Reaching a target density of states near the Fermi level in Sc2PCl (Fmmm) by adjusting the pressure

At what pressure does the density of states near the Fermi level of Sc2PCl (Fmmm) come to 0.64 states/eV per atom, within 0.01 states/eV per atom? Calculations with LDA (VWN) in FLEUR answer this. The crystal structures had been relaxed beforehand with r2SCAN. The available settings are limited to 0, 3, 6 and 9 GPa.

Our first try is at 0 GPa, which gives 0.76 states/eV per atom. The first run already used a setting at one end of the range, and its result came out too high. That leaves only the settings on one side, so the next run uses 3 GPa, which gives 0.69 states/eV per atom. From a straight line through the previous two runs, the estimate is about 5.1 GPa. The next run is at 6 GPa, as near to it as we can get, giving 0.64 states/eV per atom. This lies within the tolerance around the target of 0.64 states/eV per atom, and the search stops after three runs.